**Searching among crystals of space group Amm2 that contain phosphorus for a target bulk modulus**

Among 11 crystals of space group Amm2 that contain phosphorus, we look for a bulk modulus of 148.2 GPa, allowing a tolerance of 5.0 GPa. The bulk modulus is computed with r2SCAN in VASP, one candidate at a time. For each candidate, the formation energy from earlier calculations is given in the table below.

```
candidate,formation energy (eV/atom)
ZrPN3,-1.03
TiPN3,-1.04
Ga4As3P,-0.47
In4As3P,-0.38
B4AsP3,-0.38
Al4As3P,-0.66
B4BiP3,0.02
In4SbP3,-0.29
HfPN3,-1.12
Ga4SbP3,-0.38
AlIn3Sb2P2,-0.28
```

Earlier results for crystals of space group Amm2 that contain phosphorus show that those with a higher formation energy mostly have a lower bulk modulus. This tendency guides the choice among the candidates.

1. A first calculation for Ga4SbP3 yields 75.9 GPa.
2. Because this is too low, the search moves to ZrPN3, a crystal with a lower formation energy of -1.03 eV/atom. Its result is 174.5 GPa.
3. The result lies above the target. Moving to a higher formation energy, we calculate Al4As3P (formation energy -0.66 eV/atom) and find 79.9 GPa.

For the wanted crystal, the guiding rule and the computed results point to a formation energy in the range from -1.03 eV/atom to -0.66 eV/atom. None of the candidates not yet tried lies within that range, and so the search stops after the three runs. The nearest value we obtained was 174.5 GPa, for ZrPN3.